The density of states at the Fermi level of crystals that contain barium: a search for a target value

The task is to find, among 10 crystals that contain barium, a crystal with a density of states at the Fermi level of 0.227 states/eV per atom, give or take 0.020 states/eV per atom. Calculations with r2SCAN, carried out in the unnamed plane-wave code, are made for one candidate after another. The mean nearest-neighbour distance of every candidate is already known from earlier calculations, as the following table shows.

| candidate | structure | mean nearest-neighbour distance (Å) |
|---|---|---|
| BaAg2As2 | I4/mmm | 2.833 |
| BaRuO3 | cubic perovskite | 2.177 |
| BaRu2As2 | I4/mmm | 2.631 |
| Ba2TiRuO6 | Fm-3m | 2.157 |
| BaFe2As2 | I4/mmm | 2.517 |
| BaCaMn2O6 | P4/mmm | 2.063 |
| Ba2HfNbO6 | P4/mmm | 2.231 |
| BaCu2As2 | I4/mmm | 2.641 |
| BaCaNb2O6 | P4/mmm | 2.175 |
| BaSnSO2 | P4/mmm | 2.366 |

The choice of candidates is guided by what earlier results show for crystals that contain barium, namely that those with a larger mean nearest-neighbour distance mostly have a higher density of states at the Fermi level. The search begins with BaAg2As2, which yields 0.318 states/eV per atom. Since the value lies above the target, we turn to a crystal with a smaller mean nearest-neighbour distance, namely BaCu2As2 with 2.641 Å, and obtain 0.480 states/eV per atom. The calculation for BaCu2As2 goes against the rule of thumb, since the result moved away from the target. Other factors besides the mean nearest-neighbour distance matter, but we continue the search. Being above the target, the result points toward a smaller mean nearest-neighbour distance, so we calculate Ba2HfNbO6 (2.231 Å) and find 0.259 states/eV per atom. A linear estimate from the last two results places the target at a mean nearest-neighbour distance of roughly 2.172 Å. Among those left, BaCaNb2O6, with 2.175 Å, is nearest, and its result is 0.263 states/eV per atom. With BaCaNb2O6, the value moved away from the target rather than toward it. This shows that the mean nearest-neighbour distance is not the only factor, and the search goes on. Because the last value is too high, the next candidate should have a smaller mean nearest-neighbour distance. Ba2TiRuO6, at 2.157 Å, is chosen and yields 0.217 states/eV per atom. This crystal is therefore the one the search was looking for.